Among 16 crystals of space group I4/mmm, we look for one whose mean nearest-neighbour distance lies within 0.030 Å of 2.664 Å. The calculations use the unnamed code at the PBEsol level, one candidate at a time.

The candidates, with their known values of mean atomic mass, are as follows.

```
candidate   mean atomic mass (u)
LaCo2Ge2                    80.4
CoPd8                      101.1
InAu4Sn2Sb                 157.7
TaAl2                       78.3
Mg4Bi2O                     75.9
Nb2W                       123.2
La2PO2                      68.2
Cs3KI2Cl2                   95.3
Ta3Mo2                     146.9
YAu2                       160.9
Ti2MoCN2                    38.6
Al3Ru2                      56.6
BaMn2Bi2                   133.0
TiMo2                       79.9
BaAl4                       49.1
K2CuF4                      31.1
```

Among crystals of space group I4/mmm, a higher mean atomic mass has mostly gone with a larger mean nearest-neighbour distance in earlier results. The search uses this to decide which candidate to try.

The first candidate is Nb2W, with a calculated mean nearest-neighbour distance of 2.773 Å. Since the value is too high, CoPd8 is tried next because of its lower mean atomic mass of 101.1 u. Its result is 2.679 Å. That matches the target within the tolerance, and the search stops.